Our goal is a crystal with a density of 5.056 g/cm³, within 0.100 g/cm³, among 10 crystals that contain indium. With PBEsol in GPAW, we calculate one candidate at a time until we find one.

Below you find the mean atomic mass of each candidate, taken as known before the search starts.

| candidate | mean atomic mass (u) |
|---|---|
| LiIn2Cu (F-43m) | 75 |
| AlGa3InAs5 (C2) | 73 |
| Al3InO6 (R3) | 29 |
| BaInPt (P-6m2) | 149 |
| Li2InRh (F-43m) | 58 |
| InAu (P4/mmm) | 156 |
| Li2InSn (Heusler) | 62 |
| Cs2LiInCl6 (P4/mmm) | 60 |
| AlGa2In4As7 (C2) | 82 |
| AlInBi2 (Amm2) | 140 |

We can guide the search with a trend seen in earlier results for crystals that contain indium: where the mean atomic mass is higher, the density is mostly higher as well.

As a first candidate we take AlInBi2, which gives 8.568 g/cm³. Because the value is above the target, we look for a lower mean atomic mass and take AlGa2In4As7 (82 u). Its result is 5.298 g/cm³. A straight line through the last two results puts the target at a mean atomic mass of about 78 u. Nearest remaining: LiIn2Cu (75 u), which gives 6.904 g/cm³. The rule of thumb fails for LiIn2Cu, whose result lies further from the target than before. The mean atomic mass alone does not settle the matter, and we carry on. Because the value is above the target, we look for a lower mean atomic mass and take Li2InRh (58 u). Its result is 6.331 g/cm³. Since we are above the target, the next candidate should have a lower mean atomic mass. We choose Al3InO6, whose mean atomic mass is 29 u, and get 5.081 g/cm³. The search among the crystals is complete, since this one meets the target of 5.056 g/cm³.